Which of 12 crystals of three elements has an effective electron mass of 0.55 mₑ, within 0.03 mₑ? To find out, I calculated the effective electron mass of the candidates one at a time with PBE in VASP. Earlier calculations provide the band gap for all of the candidates, which I list here.

| candidate | structure | band gap (eV) |
|---|---|---|
| LaLuS3 | P2_1/m | 1.89 |
| LuIn3O6 | R3 | 1.79 |
| Ba3CdF8 | Pm-3m | 4.51 |
| Sc4GaN5 | R-3m | 0.37 |
| In2SiO5 | Pnma | 2.01 |
| KBiO2 | R-3m | 0.93 |
| NaLi4F5 | R-3m | 7.47 |
| ScAlO3 | I4/mcm | 2.77 |
| KSrCl3 | P4/mbm | 4.73 |
| AlP3O9 | Cc | 5.61 |
| BaSnO3 | Imma | 0.44 |
| Li2AgCl3 | C2/m | 2.98 |

The search was guided by a trend seen in earlier results for crystals of three elements, namely that a larger band gap mostly comes with a larger effective electron mass.

The first calculation, for KSrCl3, gave 0.46 mₑ. To bring the value up, the next crystal needed a larger band gap. I took AlP3O9, with 5.61 eV, and the result was 0.54 mₑ. This crystal is therefore the one sought, found after two runs.